The film height of ZrTiTe4 (single layer) is to be brought to 3.555 Å, within 0.008 Å, by a suitable choice of biaxial strain in its plane. The calculations use r2SCAN+D3(BJ)-ATM in the unnamed plane-wave code. The choice is limited to -1.2, 0, +1.2 and +2.4 %, since these are the only settings at which runs can be made.

At 0 %, the first run yields 3.534 Å. The value is below the target, and a single run does not show which way to go. A second run at +1.2 % gives 3.493 Å. The result moved further from the target, so the next setting is −1.2 %, on the other side. It gives 3.573 Å. Neither of the adjacent settings −1.2 % and 0 % gives a result within the tolerance, although the target of 3.555 Å lies between them. The nearer one is −1.2 %, with 3.573 Å. If the result varied linearly between them, the target would be reached at about −0.6 %.